## Finding the pressure that gives Al3B4N7 (Cm) a target mean nearest-neighbour distance

This work finds, by r2SCAN+rVV10 calculations with the unnamed plane-wave code, the pressure for which the mean nearest-neighbour distance of Al3B4N7 (Cm) equals 1.5074 Å to within 0.0006 Å. Within this study, simulations are restricted to 0, 2, 4, 6 and 8 GPa.

A first calculation at 4 GPa returns 1.5131 Å. At this stage the result is too high. It is known that pressure usually brings the atoms closer together. The search therefore moves to 8 GPa, which yields 1.5074 Å. The result agrees with the target of 1.5074 Å within the tolerance, and the search is complete.